This entry records a search among 10 crystals that contain caesium for a band gap of 5.053 eV, within 0.200 eV. I run HSE06@PBE in GPAW 26.7.0 for one candidate at a time. Before these calculations I relaxed the structures with r2SCAN.

I already have the mean atomic mass for all candidates, as follows.

| candidate | structure | mean atomic mass (u) |
|---|---|---|
| Cs3AgGe4 | Pmmn | 100 |
| CsAu3Se2 | P-3m1 | 147 |
| Cs2ZrCl6 | Fm-3m | 63 |
| CsRb2KZr2F12 | P3m1 | 42 |
| CsRbSr2Cl6 | Amm2 | 61 |
| Cs3NbO8 | I-42m | 52 |
| Cs6Br4O | R-3c | 103 |
| Cs2AgBiI2Br4 | I4/mmm | 116 |
| Cs5Rb6NaO12 | Pmm2 | 58 |
| CsLuSeS | P2/m | 105 |

The choice is guided by earlier results for crystals that contain caesium, where a higher mean atomic mass has mostly come with a smaller band gap. I start with Cs5Rb6NaO12, which gives 2.951 eV. The result is too low. Next is CsRb2KZr2F12, whose mean atomic mass is lower at 42 u, and it gives 9.486 eV. Going by a straight line through the last two results, the target lies near a mean atomic mass of 53 u. The closest remaining candidate is Cs3NbO8, at 52 u, which gives 5.138 eV. I stopped here, since this crystal fits the target of 5.053 eV.